Goal: a transverse strain of 0.34 % for LaYAl2O6 (Imm2), within 0.03 %, by varying the strain along [100] under uniaxial stress. All runs use r2SCAN in VASP 6.6.1. Each run must use one of the following settings: -1.6, -0.8, +0.8 and +1.6 %.

Starting at +1.6 %, the result is -0.33 %.

With the value too low, the search moves toward +0.8 % because a crystal that is stretched in one direction usually shrinks across it. That run gives -0.17 %.

The linear estimate from the last two runs is about -1.75 %. The next run uses the nearest available setting, -1.6 %, and gives 0.35 %.

The tolerance is met, which completes the search after three runs.